# Thickness of a film with (001) faces and the band gap of TiO2 (Pnma)

At which thickness of a film with (001) faces does the band gap of TiO2 (Pnma) equal 2.98 eV, within 0.01 eV? The question is answered by rSCAN calculations in VASP 6.6.1. These calculations used structures relaxed in advance with PBEsol. Calculations can be carried out only at the following settings: 4.5, 9, 13.5 and 18.1 Å.

A first calculation at 18.1 Å gives a value of 3.03 eV. At the limit of the range the value obtained was higher than required. The search therefore moves inward to 13.5 Å, for which the calculation gives 3.01 eV. The previous step fell short of the target in the correct direction. A run further on, at 4.5 Å, yields 2.53 eV. The target lies between the results at 4.5 Å and 13.5 Å, so the next run is made at 9 Å, between them. It gives 2.98 eV. This satisfies the tolerance. In total the search comprised four runs.